**Tuning the Fermi velocity of Pt2Si (I4/mmm) by pressure**

This memo records a search for the pressure at which Pt2Si (I4/mmm) reaches a Fermi velocity of 10.439 ×10⁵ m/s, give or take 0.006 ×10⁵ m/s. All runs use PBE in VASP. Only the following settings can be run: 0, 2.5, 5 and 10 GPa.

The first run, at 10 GPa, gives 10.313 ×10⁵ m/s. I began at one end of the available settings. The value was too low, so the only settings left to try were on one side, and I continued with 5 GPa. It gave 10.391 ×10⁵ m/s. A straight line through the last two runs reaches the target at about 1.9 GPa. The nearest available setting is 2.5 GPa, which gives 10.420 ×10⁵ m/s. A linear estimate from the last two points puts the target near 0.9 GPa. I ran the closest setting, 0 GPa, and got 10.442 ×10⁵ m/s. That meets the target within tolerance. I ended the search after four runs.